Which strain along [001] under uniaxial stress brings the transverse strain of SrZrO3 (I4/mcm) to 0.469 %, within 0.050 %? The answer is sought with MACE-MPA-0 in MACE. Calculations are available only at the following settings: -1.6, -0.8, +0.8 and +1.6 %.

Starting at +1.6 %, the run gives -0.460 %. The value so far is too low. Since a crystal that is stretched in one direction usually shrinks across it, the next run moves to +0.8 %, which gives -0.233 %.

The last two runs, joined by a straight line, point to about -1.67 %. The run at -1.6 %, the nearest setting, gives 0.484 %. That falls within the tolerance, which ends the search. It took three runs in total.